This workflow searches for the share of Zn replaced by Mg that brings the effective hole mass of ZnCdTe2 (P-4m2) to 0.302 mₑ (tolerance 0.006 mₑ). Each run is an r2SCAN calculation in VASP 6.6.1. All structures were first relaxed with PBEsol and then used unchanged in the calculations. The permitted settings are fixed at 0, 25, 50, 75 and 100 %, and no other values can be requested.

The first run, at 100 %, gives 0.336 mₑ.

The first run used a setting at the end of the available range, and its result was too high. Only settings on one side therefore remain, and the next to try is 75 %, which gives 0.302 mₑ.

The result is close enough to 0.302 mₑ, and the search stops here after two runs.